### Progress on a search of films that contain oxygen by ionisation energy

Which of the 12 films that contain oxygen reaches an ionisation energy of 4.78 eV, within 0.10 eV? We answer this by calculating candidates one at a time with PBE+D3(BJ) in CP2K. Below are the values of mean nearest-neighbour distance for all candidates, as obtained in earlier calculations.

\begin{tabular}{lrrr}
\hline
candidate & crystal structure & film & mean nearest-neighbour distance (Å) \\
\hline
ZnO(10-10) & wurtzite & 8.4 Å & 1.92 \\
SrCuO2(001) & Cmcm & 3.9 Å & 2.00 \\
GeO2(0001) & P3\_221 & 7.6 Å & 1.78 \\
GeSnO4(001) & P-42\_1m & 12.2 Å & 1.96 \\
MgO(001) & rock salt & 8.5 Å & 2.12 \\
TeO2(001) & P4\_32\_12 & 9.3 Å & 1.95 \\
Zn3SO2(100) & Imm2 & 5.2 Å & 1.98 \\
Ga2SiGeO7(010) & Cm & 8.1 Å & 1.75 \\
LiGaO2(110) & P4/mmm & 6.4 Å & 1.93 \\
AlGaO3(10-11) & R-3 & 8.1 Å & 1.81 \\
Bi2TeO2(101) & I4/mmm & 3.8 Å & 2.36 \\
In2O3(0001) & R-3c & 7.4 Å & 2.09 \\
\hline
\end{tabular}

A useful guide comes from earlier results for films that contain oxygen: where the mean nearest-neighbour distance is larger, the ionisation energy is mostly lower. The search begins with GeO2(0001), with an ionisation energy of 8.31 eV. The target lies lower, so we went to a crystal with a larger mean nearest-neighbour distance: Bi2TeO2(101), at 2.36 Å, which gives 4.80 eV. This crystal is the one we were looking for, so the search stops here.